I sought the share of Mg replaced by Cd at which the longitudinal speed of sound of MgO (rock salt) comes to 5.38 km/s with a tolerance of 0.20 km/s, running MACE-MPA-0 calculations in MACE 0.3.16 at several settings. Calculations are available only at the following settings: 0, 25, 50, 75 and 100 %.

I started the search at 0 %, where the value comes out as 9.30 km/s. I began at one end of the range of settings, and the result there was too high. All remaining candidates lie on the opposite side, so the second run uses 50 %. It gives 6.17 km/s.

The direction was right, the distance too small. Going on to 75 %, I find 5.33 km/s. That is close enough to 5.38 km/s, and the search is complete.